### Lattice parameter a of AlGa2BN4 (Cm) as a function of pressure

For AlGa2BN4 (Cm), the pressure is varied until the lattice parameter a is within 0.0900 Å of 14.5215 Å. The runs use rVV10 in the unnamed code. No runs can be made at settings other than 0, 1.5, 3, 4.5 and 6 GPa.

The initial run is at 1.5 GPa. It gives 13.9362 Å.

The value so far is too low. Since pressure usually shortens the lattice parameters, the next setting is 0 GPa, which gives 14.5696 Å.

This meets the target within the tolerance. The search ends after two runs.

An interpolation between the runs puts the exact value of 14.5215 Å at about 0.11 GPa.